### Adjustment of pressure for a prescribed lattice parameter c of Ba2TiPbO6 (P4/mmm)

Sought: the pressure that gives Ba2TiPbO6 (P4/mmm) a lattice parameter c of 8.327 Å, within 0.010 Å. All runs were made with PBE in CP2K. No settings other than 0, 2.5, 5 and 10 GPa were considered in the calculations.

At 5 GPa, the first run yields 8.278 Å. The next run used 2.5 GPa, which gave 8.327 Å. This setting was chosen on the side indicated by physics, since pressure usually shortens the lattice parameters and the preceding value was too low. The target 8.327 Å is thereby reached within the tolerance, and no further runs were made.